Our task is to find the share of In replaced by Al that brings the lattice parameter b of In4BP5 (Cm) to 3.967 Å, within 0.010 Å. Each trial is a calculation with r2SCAN, run in VASP 6.6.1. The choice is restricted. Runs are possible at 0, 25, 50, 75 and 100 %, and not at values in between.

The first run, at 100 %, gives 3.718 Å. The opening run, at one extreme of the settings, fell short of the target. Because of this, only settings on one side are left. We try 75 % next and obtain 3.765 Å. That step brought us closer but did not reach the target. We go on to 50 % and obtain 3.825 Å. The direction was right and the step too short. A run further on, at 25 %, gives 3.886 Å. The last step went the right way but not far enough. The next run goes further, to 0 %, and gives 3.960 Å. This meets the target of 3.967 Å within the tolerance. The search took five runs.